The share of La replaced by Y at which the band gap of LaScO3 (Pnma) attains 5.841 eV, to within 0.020 eV, is to be determined. For this purpose, calculations are carried out with HSEsol using VASP. All calculations were performed on structures that had been relaxed with PBEsol beforehand. The settings open to calculation are restricted to 0, 25, 50, 75 and 100 %.

A first calculation is made at 50 %, giving 6.075 eV. The value obtained is too high. To establish which way to go, a further run is carried out at 25 %, which yields 5.910 eV. The direction of the last step was correct, but its size was too small. At 0 %, further along, 5.841 eV is obtained. Since this falls within the tolerance, the search is complete, three runs having been made.